## Searching crystals of space group P3m1 for a given maximum zone-centre phonon frequency without LO shift

Task: among 12 crystals of space group P3m1, identify one whose maximum zone-centre phonon frequency without LO shift is 449.3 cm⁻¹ to within 20.0 cm⁻¹. The maximum zone-centre phonon frequency without LO shift is obtained with PET-OMat-S+D3(BJ) calculations in UPET 0.3.1, one crystal at a time.

The table gives the known mean atomic mass of each candidate.

```
candidate,mean atomic mass (u)
CdPbI4,138
WMoTeS3,84
ZrHf2Se2S4,82
SiGeP2,41
Be2BiI,88
Al8Te2Se3S3,50
Ge3SeS5,51
Be3HgSeS3,50
SnSeS,77
MgZnTe2,86
Ga3AsN4,43
GaIn2Sb2As,103
```

Earlier results for crystals of space group P3m1 show that those with a higher mean atomic mass mostly have a lower maximum zone-centre phonon frequency without LO shift. This guides the choice. The calculation for Ge3SeS5, taken first, gives 405.7 cm⁻¹. Too low. We therefore take Ga3AsN4, whose mean atomic mass is lower (43 u), and obtain 621.8 cm⁻¹. Since the value exceeds the target, we choose a higher mean atomic mass: Al8Te2Se3S3 (50 u), which gives 457.9 cm⁻¹. That matches the target within the tolerance, and the search is complete after three runs.